This section determines, by calculation with MACE-MPA-0 in MACE 0.3.16, the pressure that gives Zn2TeSe (P3m1) a volume per atom of 25.58 Å³ to within 0.20 Å³. At settings other than 0, 2, 4, 6 and 8 GPa, no runs could be done.

The calculation at 0 GPa serves as a starting point and gives 26.71 Å³.

The current result is too high, and pressure lowers the volume per atom. This fixes the side on which the next setting is chosen. At 2 GPa the calculation gives 25.72 Å³.

The result therefore agrees with the target of 25.58 Å³ within the tolerance, and no further run is needed.